At which biaxial strain in the (10-10) plane does the in-plane stress of CdSe (wurtzite) come to 1.48 GPa, within 0.10 GPa? Calculations with HSE06 in the unnamed code give the answer. Keep in mind that runs exist for -2, -1, +1 and +2 % only.

A first calculation at −2 % yields −1.43 GPa. We know that more stretching needs more tensile stress. With the value too low, the next run uses +1 % and gives 0.72 GPa.

A straight line through the two latest points meets the target at roughly +2.1 %, so the next run is at the nearest available setting, +2 %. It yields 1.43 GPa. Since this is within the tolerance, the search is complete.